Calculations with LDA in VASP are used to find which of 11 films with (10-10) faces has a maximum atomic spin moment of 2.749 μB to within 0.100 μB, treating one candidate at a time. All calculations used structures that had previously been relaxed with PBEsol.

For each candidate, the density of states near the Fermi level has already been calculated. The values are as follows.

| candidate | crystal structure | film | DOS within 0.2 eV of the Fermi level (states/eV per atom) |
|---|---|---|---|
| MnFeTe2(10-10) | P-3m1 | 7.0 Å | 0.85 |
| MnPdTe2(10-10) | P-3m1 | 14.3 Å | 0.61 |
| Ti2Cr2Sb3As(10-10) | – | 14 Å, As at the surface | 0.66 |
| MnSe(10-10) | NiAs type | 6.5 Å | 0.80 |
| V3AsP2(10-10) | – | 8 Å, As at the surface | 1.02 |
| MnPdGe(10-10) | – | 10 Å, Pd at the surface | 0.53 |
| Ti2Cr2BiSb3(10-10) | – | 14 Å, Bi at the surface | 0.63 |
| CoPd(10-10) | – | 9 Å, Co at the surface | 1.68 |
| V3P2Se(10-10) | – | 8 Å, Se at the surface | 1.06 |
| Ti2Cr2Sb3P(10-10) | – | 14 Å, P at the surface | 0.70 |
| FePd(10-10) | NiAs type | 9.3 Å | 0.87 |

Earlier results show a trend for films with (10-10) faces: those with a higher density of states near the Fermi level mostly have a smaller maximum atomic spin moment. Candidates are chosen with this in mind. The first calculation concerns MnPdGe(10-10). Its maximum atomic spin moment comes out at 3.363 μB. As the value is too high, a candidate with a higher density of states near the Fermi level is selected, namely Ti2Cr2Sb3P(10-10), with 0.70 states/eV per atom. Its result is 2.512 μB. The straight line defined by the two most recent results reaches the target at a density of states near the Fermi level near 0.65 states/eV per atom. Accordingly, Ti2Cr2Sb3As(10-10) is calculated next, its density of states near the Fermi level of 0.66 states/eV per atom being the closest among those left. The result is 2.678 μB. This satisfies the tolerance, so the crystal is the one sought. The search required three runs in total.